### Searching crystals that contain aluminium for a target longitudinal speed of sound

In this example we search 9 crystals that contain aluminium for a longitudinal speed of sound of 4.7 km/s, allowing 0.1 km/s, and we calculate the longitudinal speed of sound of one candidate at a time with MACE-MPA-0 in MACE.

As a guide, the following table gives the known mean atomic mass of each candidate.

| candidate | structure | mean atomic mass (u) |
|---|---|---|
| Al4CuAu | Cccm | 61.4 |
| BeAl2O4 | P2_1/m | 18.1 |
| VMn2Al | Heusler | 47.0 |
| AlInAs2 | P-4m2 | 72.9 |
| Sc3AlO | Pm-3m | 35.6 |
| Zr2AlBiTe2 | P-4m2 | 112.3 |
| AlGa3InAs4N | Cm | 66.5 |
| Al2InBAs4 | Cm | 59.9 |
| Al4In2As3N3 | Cm | 50.4 |

Since earlier results for crystals that contain aluminium mostly pair a higher mean atomic mass with a lower longitudinal speed of sound, we can use the mean atomic mass to steer the search among these candidates.

The search opens with Zr2AlBiTe2, whose calculated longitudinal speed of sound is 4.3 km/s. To raise the result, a candidate with a lower mean atomic mass is selected: AlInAs2 (72.9 u), giving 4.6 km/s. Since this is within the tolerance of the target, this crystal is the one we were looking for.